# A target elastic constant C12 among crystals of two elements

We ask which of 16 crystals of two elements has an elastic constant C12 of 107.9 GPa, within 10.0 GPa. We compute the elastic constant C12 for one candidate at a time with SevenNet-0 in SevenNet.

For each candidate, the volume per atom is known from previous calculations. These values are shown below.

| candidate | structure | volume per atom (Å³) |
|---|---|---|
| CdO | wurtzite | 17.03 |
| TiB2 | P6/mmm | 8.59 |
| Mg3Bi2 | Pn-3m | 32.34 |
| AlN | rock salt | 8.39 |
| MoC | rock salt | 10.49 |
| Ta3Cu5 | P-6m2 | 14.64 |
| Ta2Mo3 | I4/mmm | 16.78 |
| Ti3Mo2 | R-3m | 16.07 |
| NaBi2 | cubic Laves | 34.65 |
| Mg2Au3 | P-3m1 | 20.49 |
| PdPt | P4/mmm | 15.56 |
| Mg2Ag | I4/mmm | 19.84 |
| Si7C | P-4m2 | 17.23 |
| Ni5Au3 | I4/mmm | 13.71 |
| PdSb3 | Im-3 | 27.03 |
| ScAg | CsCl type | 20.45 |

Earlier results for crystals of two elements show that a larger volume per atom mostly goes with a lower elastic constant C12. This trend guides the choice of candidates.

TiB2 is calculated first. The result is 210.3 GPa.

This exceeds the target. The next candidate has a larger volume per atom. We choose PdPt, with 15.56 Å³, which yields 105.6 GPa.

With this result inside the tolerance, the search identifies this crystal and stops.